A search over pressure for a chosen density of Sr2Hg2TeC (P-6)

Calculations with PBE in Quantum ESPRESSO were used to determine at which pressure the density of Sr2Hg2TeC (P-6) came to 7.35 g/cm³, within 0.01 g/cm³. The calculations were restricted to the settings 0, 0.5, 1 and 1.5 GPa, and no other values were accessible.

A first run was made at 0 GPa and gave 7.25 g/cm³. Because pressure raises the density, and the value obtained so far was too low, the appropriate next setting was 0.5 GPa. It gave 7.35 g/cm³. This was within the tolerance, and the search ended there.